Determination of the strain along [110] under uniaxial stress that yields a target volume per atom in Li2LuCl5 (I4/m)

This study seeks the strain along [110] under uniaxial stress that brings the volume per atom of Li2LuCl5 (I4/m) to 22.416 Å³, within 0.010 Å³, by means of WC calculations with SIESTA 5.4.2. The available runs are restricted to settings of -2.25, -1.5, -0.75 and 0 %.

The first run, at 0 %, gives 22.569 Å³. The current value is too high. As stretching a crystal usually gives it more volume, the appropriate next setting is -0.75 %, for which the calculation returned 22.485 Å³.

A linear estimate based on the last two runs places the target near -1.37 %. The closest available setting is -1.5 %, which yields 22.418 Å³. This value lies within the tolerance, and the search therefore ends after three runs.